## MgZnO2 (P3m1): finding the pressure for a given band gap

Task: determine the pressure for which the band gap of MgZnO2 (P3m1) equals 1.53 eV to within 0.01 eV, using PBE calculations in Quantum ESPRESSO 7.5. Restrict the search to 0, 2.5, 5, 7.5 and 10 GPa, since these are the only settings at which runs can be carried out.

We start at 5 GPa and obtain 1.60 eV.

The value is above the target. With a single run the direction is unknown, so we try 10 GPa, which gives 1.67 eV.

A straight line through the last two runs reaches the target at about 0.0 GPa. The nearest available setting is 0 GPa, which gives 1.53 eV.

This is within the tolerance of the target, so the search ends here.